In this exercise, the strain along [100] under uniaxial stress is varied until the volume per atom of Sc3InN4 (P4/mmm) lies within 0.01 Å³ of 11.70 Å³. The volume per atom is calculated with PET-MAD-S 1.6 in UPET. You may choose from -2, -1, 0, +1 and +2 %, and no other settings are possible.

Starting at 0 %, the result is 11.63 Å³. So far the result is too low, and it is known that stretching a crystal usually gives it more volume. The search therefore continues with +2 % and obtains 11.78 Å³. Next, a linear estimate from the last two runs gives about +0.9 %, so the run is made at +1 %. It gives 11.70 Å³. That is close enough to 11.70 Å³ to lie within the tolerance, so the search stops after three runs.